Calculations with r2SCAN in the unnamed plane-wave code, carried out for one candidate at a time, are used to find which of 12 films that contain tungsten has a density of states near the Fermi level of 0.52 states/eV per atom within 0.02 states/eV per atom.

From earlier calculations, the candidates have the following values of mean nearest-neighbour distance.

| candidate | crystal structure | film | mean nearest-neighbour distance (Å) |
|---|---|---|---|
| TiW2(010) | Cmmm | 20.2 Å | 2.6824 |
| Ta5RuW4(110) | P4/mmm | 9.0 Å | 2.7040 |
| WN(11-20) | WC type | 7.1 Å | 2.1296 |
| Ta3NbWC5(100) | – | 9 Å, W at the surface | 2.0835 |
| Ir3W(10-10) | P6_3/mmc | 9.5 Å | 2.6616 |
| WC(11-20) | wurtzite | 9.4 Å | 1.9845 |
| WMoN2(110) | Pmm2 | 7.0 Å | 2.0775 |
| TiW(010) | Cmmm | 11.3 Å | 2.6879 |
| WMoSi4(100) | Cmmm | 4.5 Å | 2.5171 |
| NbWMo2(010) | Cmm2 | 9.1 Å | 2.6942 |
| NbW2CN2(100) | C2 | 6.1 Å | 2.0755 |
| NbWSi(001) | – | 10 Å, Si at the surface | 2.6109 |

Earlier calculations on films that contain tungsten indicate that mean nearest-neighbour distance and density of states near the Fermi level mostly rise together: a larger mean nearest-neighbour distance usually accompanies a higher density of states near the Fermi level. The candidates are chosen accordingly.

Ta3NbWC5(100) is taken first and gives 0.38 states/eV per atom.

This is too low, so a crystal with a larger mean nearest-neighbour distance is taken next: WN(11-20), whose mean nearest-neighbour distance is 2.1296 Å. It gives 0.51 states/eV per atom.

The result matches the target of 0.52 states/eV per atom within the tolerance, so this is the crystal that was looked for.